## Looking through crystals that contain gallium for the right Debye temperature

This search goes through 8 crystals that contain gallium looking for a Debye temperature of 274.55 K, within 8.00 K. We run MACE-MPA-0 in MACE 0.3.16 on one candidate at a time. Earlier calculations already give the volume per atom of each candidate, listed below.

\begin{tabular}{lrr}
\hline
candidate & structure & volume per atom (Å³) \\
\hline
Al2Ga2SbP3 & Pm & 22.690 \\
AlGaIn2Sb4 & Pmm2 & 32.836 \\
GaBP2 & P-4m2 & 15.577 \\
AlGa3InAs5 & C2 & 24.809 \\
NbGaC2 & R3m & 13.531 \\
LiZnGa2 & P2/m & 16.000 \\
Al4GaSb5 & Cm & 29.892 \\
YGa5N6 & Cm & 12.562 \\
\hline
\end{tabular}

Previous calculations on crystals that contain gallium show a pattern: where the volume per atom is larger, the Debye temperature is mostly lower. This steers our choice. First up is AlGaIn2Sb4, with a Debye temperature of 208.49 K. That is too low, so we moved to a crystal with a smaller volume per atom: Al4GaSb5, at 29.892 Å³. It gives 258.09 K. Since we fell short, the next candidate is Al2Ga2SbP3, whose volume per atom is smaller at 22.690 Å³. It comes out at 374.75 K. That is too high, so we moved to a crystal with a larger volume per atom: AlGa3InAs5, at 24.809 Å³. It gives 271.78 K. That matches the target of 274.55 K, so this crystal is our answer and the search is done.